Determination of the shear strain between [110] and [001] that yields a prescribed minimum direct gap in SnO2 (Pa-3)

Calculations with AM05 in SIESTA are used to find the shear strain between [110] and [001] for which SnO2 (Pa-3) attains a minimum direct gap of 0.799 eV, to within 0.004 eV. Prior to these calculations, the structures were relaxed with HSE06. The settings considered here are restricted to 0, +1.12, +2.25 and +3.38 %.

The search is begun at 0 %, where 0.854 eV is found. Since the result at the outermost setting already exceeded the target, only settings on one side were left. The calculation was then repeated with +1.12 %, which gave 0.824 eV. From a straight line through the two most recent results, the target is expected at about +2.1 %. The run is made at +2.25 %, the nearest available setting, and gives 0.797 eV. The target is thus reached within the tolerance, and the search was completed after three runs.